Here we look for a biaxial strain in the (001) plane that brings the lattice thermal conductivity at 300 K of Sc2InN3 (I4/mmm) to 13.18 W/(m K). The tolerance is 0.20 W/(m K). The runs use PET-OMat-S in UPET. The calculations can be done at -0.75, 0, +0.75 and +1.5 %. No other settings are available.

At +1.5 %, the first run gives 10.94 W/(m K).

The first run sat at one end of the settings, and the value was too low. There is nowhere to go but the other way. So the next run uses 0 %, which gives 13.11 W/(m K). The search ends here, after two runs, since this result meets the target within the tolerance.